There are 13 crystals of space group P1 to choose from. The target is a band gap of 4.242 eV, with a tolerance of 0.090 eV. The candidates are calculated one after another with PBEsol in Quantum ESPRESSO 7.5.

Earlier calculations provide the formation energy of all candidates. These values are listed below.

| candidate | formation energy (eV/atom) |
|---|---|
| Ti3GeN4O2 | -1.5707 |
| ScGa4In3N8 | -0.4864 |
| YZn2InSi2N6 | -0.8729 |
| AlGa6InN8 | -0.6230 |
| ZrSiGe2O8 | -2.3313 |
| Ru3OsGeSn3 | 0.0146 |
| In12BiSb2As3P6 | -0.1152 |
| Ga12BiSb2As3P6 | -0.2376 |
| GeSnSeS3 | -0.3124 |
| Al3GaIn8P12 | -0.3024 |
| Ga3In2AsN4 | -0.2181 |
| Al12BiSb2As3P6 | -0.3510 |
| AuPtGe7Sn | -0.0541 |

Earlier results for crystals of space group P1 show a trend. Those with a higher formation energy mostly have a smaller band gap. We use this to guide the choice.

For the first run, I chose ScGa4In3N8. Its calculated band gap is 1.018 eV.

This result is too low. So the next candidate should have a lower formation energy. I chose ZrSiGe2O8, with a formation energy of -2.3313 eV/atom. It gives 4.185 eV.

This crystal meets the target. No further candidates need to be checked.